## CdTe (zinc blende): adjusting pressure to reach a set lattice parameter a

Runs with PET-MAD-S 1.6+D3(BJ) in UPET search for the pressure that brings the lattice parameter a of CdTe (zinc blende) to 6.418 Å, within 0.009 Å. Runs are possible only at 0, 1, 2 and 4 GPa.

Run one: 0 GPa, giving 6.511 Å. Because pressure usually shortens the lattice parameters, a value that is too high calls for a move toward 1 GPa. There the result is 6.460 Å.

By a linear estimate, the target lies near 1.8 GPa. The next run uses the nearest setting, 2 GPa, and returns 6.415 Å. That is within the tolerance of the target, so the search ends.